Calculations with vdW-DF-C09, performed in SIESTA for one candidate at a time, are used to find which of 10 crystals of space group Cm has a formation energy of −0.469 eV/atom to within 0.100 eV/atom.

Earlier calculations provide the mean nearest-neighbour distance for every candidate, as given in the following table.

```
candidate    mean nearest-neighbour distance (Å)
AlInO3                                    1.9126
Ti2FeTe3Se                                2.6060
GaInBiAs                                  2.6139
SiGe2Sn                                   2.4817
ZrHf2TeSeS4                               2.5808
Si3Sn4Pb                                  2.6537
SnPb                                      2.9079
Ta3NbN4O4                                 1.9415
InB7As3P5                                 2.0270
Zn2SeS                                    2.3813
```

For crystals of space group Cm, earlier results indicate that the formation energy is mostly higher where the mean nearest-neighbour distance is larger. This trend is used to choose the next candidate. For ZrHf2TeSeS4, the first candidate, the formation energy comes out as −1.596 eV/atom. This is too low, so a crystal with a larger mean nearest-neighbour distance is taken next. The choice is SnPb, with a mean nearest-neighbour distance of 2.9079 Å, and it gives 0.208 eV/atom. Since the result is too high, the search moves to a smaller mean nearest-neighbour distance. The candidate GaInBiAs, whose mean nearest-neighbour distance is 2.6139 Å, gives −0.041 eV/atom. The value is above the target. A smaller mean nearest-neighbour distance is therefore sought, and Ti2FeTe3Se (2.6060 Å) is calculated next, giving −0.590 eV/atom. No untried candidate has a mean nearest-neighbour distance between 2.6060 Å and 2.6139 Å, which is the range indicated by the results so far and by the rule guiding the search. The search is therefore closed after four runs. The closest result was −0.590 eV/atom, for Ti2FeTe3Se.